The task is to identify, among 13 crystals that contain lanthanum, a crystal whose longitudinal speed of sound equals 4.670 km/s within 0.100 km/s. Calculations are performed with PBEsol in VASP for one candidate at a time.

For each candidate, the volume per atom is already known from previous calculations, as the table shows.

| candidate | volume per atom (Å³) |
|---|---|
| La2ZnSi (Amm2) | 25.335 |
| La3ScAs4 (Pm-3m) | 26.686 |
| La2O3 (P-3m1) | 15.939 |
| La4SbP3 (Pm-3m) | 28.491 |
| LaScInN3 (I4mm) | 14.180 |
| LaY2Cu3O6 (C2/m) | 15.909 |
| LaY3As4 (Pm-3m) | 25.006 |
| KLaZr2O6 (P4/mmm) | 13.918 |
| CsK2La3S6 (C2/m) | 29.570 |
| NaLaZr2O6 (P4/mmm) | 13.750 |
| La4P3Te (Pm-3m) | 28.209 |
| LaAlSi (I4_1md) | 22.228 |
| LaYAl2O6 (P4/mmm) | 10.332 |

Since earlier results for crystals that contain lanthanum show a lower longitudinal speed of sound mostly accompanying a larger volume per atom, this relation serves as a guide in the search.

The first candidate is LaY2Cu3O6, for which the longitudinal speed of sound comes out as 5.588 km/s. Since the result lies above the target, we turn to a crystal with a larger volume per atom, namely LaAlSi at 22.228 Å³. It gives 5.824 km/s. The calculation for LaAlSi does not follow the rule of thumb and leaves the value further from the target. The volume per atom is therefore not the sole factor, and the search continues. To bring the value down toward the target, a crystal with a larger volume per atom is chosen next: La4P3Te, at 28.209 Å³, which gives 4.817 km/s. The straight line through the last two results hits the target near 29.082 Å³ in volume per atom. Of the crystals left, CsK2La3S6 is nearest, with 29.570 Å³. It comes out at 4.269 km/s. By a straight line through the last two results, the target lies near a volume per atom of 28.574 Å³. La4SbP3 comes closest among the rest (28.491 Å³) and gives 4.730 km/s. The crystal therefore matches the target within the tolerance and is the one the search was looking for.